Which biaxial strain in the (001) plane gives Nb3CN2 (Pmmn) a density of 8.23 g/cm³, to within 0.01 g/cm³? Calculations with PET-OMAD-S in UPET are used to find out. Consider only -3, -2, -1 and 0 %, since runs at any other setting are not possible here.

A first calculation at −2 % gives 8.41 g/cm³. With the value too high, the next setting is chosen on the side indicated by the fact that stretching a crystal usually lowers its density. This is −1 %, and the result is 8.32 g/cm³. A linear estimate based on the last two runs gives about 0.0 %. At 0 %, the nearest available setting, the result is 8.23 g/cm³. The result is within the tolerance of the target value, so no further run is needed. The search took three runs.

The runs described above are listed below in the order in which they were made.

```
strain (%)  density (g/cm³)
−2                     8.41
−1                     8.32
0                      8.23
```